Screening crystals of two elements by degree of spin polarisation near the Fermi level

The target is a degree of spin polarisation near the Fermi level of 39 %, with a tolerance of 1 %. There are 12 crystals of two elements to choose from. Each degree of spin polarisation near the Fermi level comes from a PBE calculation in GPAW. For every candidate, the mean atomic mass is already available. The list follows.

<table>
<tr><th>candidate</th><th>mean atomic mass (u)</th></tr>
<tr><td>Co2Ru (antifluorite)</td><td>73</td></tr>
<tr><td>CrN (rock salt)</td><td>33</td></tr>
<tr><td>FeCo (CsCl type)</td><td>57</td></tr>
<tr><td>Ni2Ru (antifluorite)</td><td>73</td></tr>
<tr><td>Cu2Ru (antifluorite)</td><td>76</td></tr>
<tr><td>Ag2Ru (antifluorite)</td><td>106</td></tr>
<tr><td>Mn2Fe3 (C2/m)</td><td>55</td></tr>
<tr><td>Fe3Pt2 (Immm)</td><td>112</td></tr>
<tr><td>MnNi (CsCl type)</td><td>57</td></tr>
<tr><td>VN (zinc blende)</td><td>32</td></tr>
<tr><td>MnW (Cmmm)</td><td>119</td></tr>
<tr><td>TaMn (Cmmm)</td><td>118</td></tr>
</table>

Candidates are chosen with one trend in mind. In earlier results for crystals of two elements, those with a higher mean atomic mass mostly show a lower degree of spin polarisation near the Fermi level.

The search starts with Co2Ru. The result is 56 %. This lies above the target. Next is Ag2Ru, whose mean atomic mass is higher, at 106 u. Its result is 45 %. The value exceeds the target. The search moves to a higher mean atomic mass. TaMn has 118 u and gives 40 %. This crystal is the one that was searched for.